I searched for the thickness of a film with (11-20) faces at which the mean nearest-neighbour distance of VSiC2 (R3m) comes to 1.847 Å, with a tolerance of 0.001 Å, running PBEsol in GPAW. My runs are limited to 4.6, 6.2, 7.7 and 9.3 Å, with nothing in between.

At 7.7 Å the first calculation gives 1.857 Å. That is too high, and one run doesn't tell me which way to go, so I made a second run at 9.3 Å. It gives 1.864 Å. That moves the value the wrong way, so I went to 6.2 Å instead. The result is 1.847 Å. This is close enough to 1.847 Å, so no further runs were needed.